# Looking through crystals that contain zirconium for a set value of density

We have 10 crystals that contain zirconium and want the one whose density is 12.032 g/cm³, give or take 0.300 g/cm³. Using PET-MAD-S 1.6 in UPET, we compute the density candidate by candidate.

The mean atomic mass is already known for every candidate, as listed below.

\begin{tabular}{lr}
\hline
candidate & mean atomic mass (u) \\
\hline
ZrTi2VC4 (C2/m) & 35.7 \\
ZrSi5Ge4C2 (Pm) & 45.5 \\
Zr2Nb2C3N (R-3m) & 52.3 \\
ZrTa6C7 (C2/m) & 90.1 \\
ZrTi2TaSi4 (Pmmm) & 60.0 \\
ZrO2 (Pca2\_1) & 41.1 \\
SrCaZrNbO6 (F-43m) & 40.8 \\
Zr2Ge2PCl (P4mm) & 65.7 \\
ZrHf3N4 (Cmmm) & 85.3 \\
ZrNbCN (P4/mmm) & 52.5 \\
\hline
\end{tabular}

The choice is guided by earlier results for crystals that contain zirconium, in which those with a higher mean atomic mass mostly have a higher density.

Starting with ZrNbCN, we get 7.380 g/cm³. The value is too low. Going to a higher mean atomic mass, the next candidate is ZrHf3N4 at 85.3 u, giving 12.048 g/cm³. That matches 12.032 g/cm³ within the tolerance, so this crystal is our answer.